**Finding the biaxial strain in the (0001) plane that gives SiGe (P-3m1) a set mean nearest-neighbour distance**

This section looks at the mean nearest-neighbour distance of SiGe (P-3m1). We look for the biaxial strain in the (0001) plane where it equals 2.4058 Å, within 0.0020 Å. All runs use Tersoff in LAMMPS. The runs are limited to -2.4, -1.2, 0, +1.2 and +2.4 %.

The first result, at 0 %, is 2.3818 Å. It is known that stretching a crystal usually moves its atoms apart. The current value is too low, so the next setting was +2.4 %. This run gave 2.4044 Å. This is within the tolerance of the target, so the search ends.